# Selecting a crystal by formation energy from crystals that contain boron

Which of 11 crystals that contain boron comes to a formation energy of -0.3884 eV/atom, within 0.0200 eV/atom? Calculations with LDA in Quantum ESPRESSO, made one candidate at a time, answer this.

For all candidates the mean atomic mass is known beforehand, as shown here.

```
candidate	structure	mean atomic mass (u)
YRh3B	Pm-3m	81.7
TaReB4	P-6m2	68.4
Fe5Co3B4	Cm	41.6
Fe2CoNiB2	Fmm2	41.8
AlB3N4	P-6m2	14.4
ZrAlB4	Pmmm	26.9
AlBSbN	P3m1	43.4
Fe2CoPtB2	Fmm2	64.6
Al2BAsN2	I-4m2	28.0
LaB6	Pm-3m	29.1
BN	wurtzite	12.4
```

In earlier results for crystals that contain boron, those with a higher mean atomic mass mostly had a higher formation energy. I relied on this when choosing the next candidate.

I began with ZrAlB4, which gave -0.4984 eV/atom. As the result was below the target, the next candidate needed a higher mean atomic mass. LaB6, with 29.1 u, gave -0.5666 eV/atom. The result for LaB6 moved away from the target, against the rule of thumb, so the mean atomic mass is not all that counts. As the result was below the target, the next candidate needed a higher mean atomic mass. Fe5Co3B4, with 41.6 u, gave -0.3796 eV/atom. With this result inside the tolerance, this crystal is the one sought, found after three runs.